Which of the crystals that contain zirconium has the band gap we want

Here there are 9 crystals that contain zirconium, and the goal is the one whose band gap comes to 4.121 eV, within 0.200 eV. Each candidate is calculated separately with optB88-vdW, using CP2K. The geometries used here come from an earlier relaxation with PBEsol. We already know the mean atomic mass of all the candidates:

```
candidate  structure  mean atomic mass (u)
Zr3HfO8         Cmmm                 48.35
ZrO2          Pca2_1                 41.07
ZrS2          P2_1/c                 51.78
Zr4Al2CN       P-3m1                 55.61
Zr2TaC2N       P-3m1                 66.90
ZrMoP          P-62m                 72.72
ZrHf2TiO8         P1                 52.01
ZrTaPC        P4/mmm                 78.79
ZrHfO4         I-4m2                 55.62
```

For crystals that contain zirconium, earlier results show that the mean atomic mass and the band gap mostly move in opposite directions, with a higher mean atomic mass going along with a smaller band gap, and that guides the search. We start with Zr4Al2CN, and its band gap comes out as 0.000 eV. Since that is too low, ZrO2, with a lower mean atomic mass of 41.07 u, is next. Result: 3.950 eV. So the search stops here, since this crystal is the one we were after, found after two runs.